In this example, the question is at which biaxial strain in the (001) plane the minimum direct gap of Sr3CaSe4 (Cmmm) reaches 3.04 eV, within 0.01 eV. To answer it, we run calculations with r2SCANh in VASP. As a preparation step, all crystal structures were relaxed with PBE. In this tutorial, the only settings we can run are -2.4, -1.6, -0.8 and 0 %.

Our first try is at 0 %, and it gives 3.21 eV. Because we started at an extreme setting and the result was too high, there is only one direction left to go. Next comes −1.6 %, which gives 3.10 eV.

Next, we draw a straight line through the last two points. It meets the target near −2.47 %, so we run at −2.4 %, the closest setting, and get 3.04 eV. This result is close enough to the target of 3.04 eV, and the search stops here after three runs.